The target is a volume per atom of 12.66 Å³ for La2ScTiO6 (P4/mmm), within 0.02 Å³. I varied the pressure and calculated each setting with SevenNet-0 in SevenNet 0.13.0. I can only run it at 0, 1.5, 3, 4.5 and 6 GPa.

Starting at 0 GPa, I got 12.89 Å³. Right now the value is too high. Since pressure lowers the volume per atom, I moved to 1.5 GPa. The value there is 12.77 Å³.

Drawing a straight line through the last two points puts the target near 2.9 GPa. The nearest setting I can use is 3 GPa. It gives 12.65 Å³. That is within the tolerance, so the search stops here.

For reference, this is the full list of runs in order.

\begin{tabular}{lr}
\hline
pressure (GPa) & volume per atom (Å³) \\
\hline
0 & 12.89 \\
1.5 & 12.77 \\
3 & 12.65 \\
\hline
\end{tabular}